The question is which pressure gives GeBi2Te2S2 (Imm2) a lattice parameter c of 12.1297 Å, with a tolerance of 0.0400 Å. r2SCAN calculations in the unnamed code settle it. Runs are restricted to 0, 2, 4 and 6 GPa, and the search is confined to these settings.

Starting at 4 GPa, the result is 11.5308 Å. It is known that pressure usually shortens the lattice parameters. Because the current value is too low, the next run used 2 GPa and obtained 11.7705 Å. By a straight line through the last two runs, the target lies at about -1.0 GPa. Taking the nearest setting, 0 GPa, the result is 12.1186 Å. This is within the tolerance. The search is complete after three runs.